We look among 12 crystals that contain calcium for one whose effective hole mass equals 0.36 mₑ to within 0.07 mₑ. Each candidate in turn receives an r2SCAN calculation in the unnamed code.

The table below lists the band gap for every candidate, taken from earlier calculations.

```
candidate	band gap (eV)
CaMgSe2 (C2/m)	2.68
Ca3SiSe (Imma)	0.71
Ca2MgO3 (P-3m1)	4.60
CaWS4 (I4_1/a)	1.14
SrCa2As2 (P-3m1)	1.91
CaTe (rock salt)	1.96
Ca2AlAgTe4 (I-42m)	2.02
Ca3NbVO8 (Cm)	3.95
CaO2 (I4/mmm)	3.62
CaZn3F8 (Pm-3m)	4.62
Ca2Mg4Te5S (C2/m)	1.63
CaHf2PbO6 (Imm2)	3.83
```

Earlier results for crystals that contain calcium show that those with a larger band gap mostly have a larger effective hole mass. This guides the choice of candidates.

The first candidate is CaHf2PbO6, and its effective hole mass comes out as 1.78 mₑ. We are above the target and move to Ca2Mg4Te5S, whose band gap of 1.63 eV is smaller. This gives 0.38 mₑ. With this crystal the search reaches its goal. It takes two runs in all.